# Finding a crystal with a chosen electronic permittivity among crystals of space group P-4m2

Candidates are calculated one after another until one has an electronic permittivity of 5.099, within 0.060. The pool holds 8 crystals of space group P-4m2. The method is PBEsol in Quantum ESPRESSO 7.5. The band gap of every candidate is known from earlier calculations. It is listed below.

| candidate | band gap (eV) |
|---|---|
| CdZnS2 | 1.4 |
| ScAlGa2N4 | 2.2 |
| KTiCuN2 | 1.0 |
| ScAl2Ga3N6 | 2.4 |
| YAlN2 | 0.8 |
| YInN2 | 0.5 |
| YGaN2 | 0.4 |
| ScAl5N6 | 2.6 |

Earlier results for crystals of space group P-4m2 show a trend. Those with a larger band gap mostly have a lower electronic permittivity. This guides the choice of candidate. The search starts with YAlN2. The result is 6.447. The target is lower. Hence ScAlGa2N4 is tried, whose band gap is larger at 2.2 eV. Its value is 5.969. The value is too high. The search moves to a larger band gap. For ScAl5N6, with 2.6 eV, the result is 5.121. This is the crystal sought. The search stops after three runs.